# Finding a crystal with a chosen volume per atom among crystals that contain silicon

Goal: a volume per atom of 14.70 Å³, within 0.60 Å³, among 13 crystals that contain silicon. Method: GFN1-xTB in tblite 0.8.0, applied to one candidate after another. Each candidate's mean atomic mass is known in advance, as follows:

```
candidate,structure,mean atomic mass (u)
Si5GeSn2,Amm2,56.3
Si3Sn,Pmn2_1,50.7
Ti3SiC4,P-43m,27.5
Si5SnC6,Pm,27.6
SiSn7,P3m1,107.4
Si2Ge3C3,R3m,38.8
Si5GeN8,Pm,23.2
Si7Sn,R3m,39.4
Si5Sn3,Pmm2,62.1
Si4PbC5,Cm,38.0
Si4Ge6SnPb,C2,72.8
SiC2,P-3m1,17.4
SiGe,Iba2,50.4
```

The trend holds within crystals that contain silicon. Earlier results link a higher mean atomic mass to a larger volume per atom in most cases. So the mean atomic mass guides the choice.

The first candidate is Si5Sn3. Its volume per atom comes out as 25.48 Å³.

Above the target, so we move to a lower mean atomic mass. Si5SnC6 (27.6 u) yields 11.54 Å³.

Drawing a straight line through the last two results gives about 35.4 u for the mean atomic mass. Of those left, Si4PbC5 (38.0 u) is nearest: 12.20 Å³.

Below the target, so we move to a higher mean atomic mass. SiGe (50.4 u) yields 21.29 Å³.

Linear estimate from the last two results: mean atomic mass about 41.4 u. Closest remaining candidate Si7Sn (39.4 u) gives 23.04 Å³.

The result for Si7Sn moved away from the target, against the rule of thumb. So the mean atomic mass is not all that counts. The search continues. We are above the target. We pick a crystal with a lower mean atomic mass. That is Si2Ge3C3, with 38.8 u, and it gives 14.70 Å³.

This is the crystal we were looking for. Its result matches the target, 14.70 Å³.